Among 13 crystals that contain tin, a crystal with a minimum direct gap of 1.25 eV within 0.10 eV is sought. The minimum direct gap is calculated for one candidate at a time, with MS2 in VASP. The calculations were performed on structures relaxed in advance with PBE.

Known values of mean atomic mass for all candidates are given in the following table.

| candidate | mean atomic mass (u) |
|---|---|
| SnO2 (P6_222) | 50 |
| BaSnO3 (cubic perovskite) | 61 |
| SnC (wurtzite) | 65 |
| Tl2CdSnTe4 (I-42m) | 144 |
| Sr2HfSnO6 (P4/mmm) | 57 |
| Ge2SnSe3 (Cm) | 83 |
| CdSn3O4 (Cm) | 67 |
| ZrSnPb2O6 (P4/mmm) | 72 |
| WSnO5 (Pm) | 55 |
| GeSn3O8 (C2/m) | 46 |
| Si6SnC7 (R3m) | 27 |
| Sr2TiSnO6 (P4/mmm) | 44 |
| GeSnTeSe (R3m) | 99 |

Among crystals that contain tin, a higher mean atomic mass has mostly gone with a smaller minimum direct gap in earlier results. The choice of candidate is guided by this.

The first candidate is SnC, with a calculated minimum direct gap of 0.81 eV. As the last value lies below the target, WSnO5, with a lower mean atomic mass of 55 u, follows. It yields 1.28 eV. This is the crystal that was looked for. The search is concluded after two runs.